Screening crystals that contain magnesium for a target band gap

We look among 12 crystals that contain magnesium for one with a band gap of 2.972 eV, within 0.200 eV. Each candidate is calculated separately with DD-r2SCANH in VASP. Each crystal structure was first relaxed with HSE06, and the calculations started from these geometries.

The mean atomic mass is already known for every candidate and is listed below.

```
candidate    structure  mean atomic mass (u)
Mg4Te3S             Cm                 64.01
Mg3CdSe4         P-43m                 62.65
Mg3SbN           Pm-3m                 41.74
MgZnS2            P3m1                 38.45
MgSe       zinc blende                 51.64
Mg2GeO4          I-42d                 26.46
MgCdS2            P3m1                 50.21
Mg2PN3          Cmc2_1                 20.27
MgSiO3            Cmcm                 20.08
Mg2SeS           P-4m2                 39.91
MgCdSe2          P-4m2                 73.66
MgCdSe2             Cm                 73.66
```

Earlier results for crystals that contain magnesium show that those with a higher mean atomic mass mostly have a smaller band gap. We use this to decide which candidate to try next.

Starting with Mg2PN3, we find a band gap of 6.136 eV. That is too high, so the next candidate has a higher mean atomic mass: MgCdS2, with 50.21 u. It gives 3.827 eV. From the last two results, a linear estimate gives a mean atomic mass of about 61.30 u. Among the crystals not yet calculated, Mg3CdSe4 is closest with 62.65 u. Its result is 3.749 eV. The value exceeds the target. Next is MgCdSe2 (P-4m2), with a higher mean atomic mass, namely 73.66 u. The calculation gives 3.066 eV. This is the crystal that meets the target of 2.972 eV, so the search is complete.